How share of Ti replaced by Sn controls the lattice parameter c of TiO2 (I4_1/amd)

For TiO2 (I4_1/amd), the lattice parameter c depends on share of Ti replaced by Sn. Which value gives 9.682 Å, within 0.020 Å? Rigid-ion Morse calculations in LAMMPS 22 Jul 2025 decide. Each run must use one of the listed settings. These are 0, 25, 50, 75 and 100 %.

Run one is at 50 %. It yields 9.819 Å. Above target. To learn which way to move, a second run is made at 100 %. It gives 10.045 Å. A straight line through the last two runs reaches the target near 20 %. The closest available setting is 25 %. It gives 9.801 Å. That step went the right way, but not far enough. So 0 %, further on, comes next. It gives 9.682 Å. The result matches 9.682 Å within the tolerance. We stop here.